Finding the right biaxial strain in the (10-10) plane for a chosen maximum zone-centre phonon frequency without LO shift in Al2SbP (R3m)

The aim is to find the biaxial strain in the (10-10) plane that gives Al2SbP (R3m) a maximum zone-centre phonon frequency without LO shift of 422.7 cm⁻¹, within 0.7 cm⁻¹. This is worked out with a series of calculations using PET-OMAD-S in UPET 0.3.1. Only -1.5, -1, -0.5 and 0 % are available as settings for the runs.

The search opens at 0 %, with a result of 410.0 cm⁻¹.

The opening run sat at one end of the range of settings, and its value was too low. With only one direction left to explore, we move to -1 %, which produces 418.8 cm⁻¹.

A linear estimate from the last two runs points to about -1.44 %. The nearest setting we can use is -1.5 %, and it gives 423.2 cm⁻¹.

This meets the target of 422.7 cm⁻¹ within the tolerance, so no further runs are needed. In all, the search took three runs.